# Adjusting pressure to reach a target mean nearest-neighbour distance in CdPbS2 (P4/mmm)

Calculations at the PET-MAD-S 1.6 level in UPET are used here to find at which pressure the mean nearest-neighbour distance of CdPbS2 (P4/mmm) equals 2.8431 Å, within 0.0040 Å. Runs are possible only at the following settings: 0, 2, 4 and 6 GPa.

Starting at 0 GPa, the calculation gives 2.8695 Å. So far the result is too high. It is known that pressure usually brings the atoms closer together. Following this, the search moves to 4 GPa and obtains 2.8150 Å.

From the last two runs, a straight line puts the target at about 1.9 GPa. Closest to that is 2 GPa, with a result of 2.8408 Å. This lies within the tolerance, so the search ends here.